Which pressure gives WS2 (P6_3/mmc) a volume per atom of 16.9 Å³, within 0.1 Å³? Runs with r2SCAN+rVV10 in VASP 6.6.1 settle this. The available settings are 0, 2, 4 and 6 GPa. Runs cannot be performed anywhere else.

The first run, at 0 GPa, gives 18.1 Å³. So far the result is too high, and pressure lowers the volume per atom. This points to 2 GPa, where we obtain 17.4 Å³. A linear estimate from the last two runs puts the target near 3.4 GPa. We take the closest setting, 4 GPa, and obtain 16.9 Å³. That is close enough to the target, so we stop here.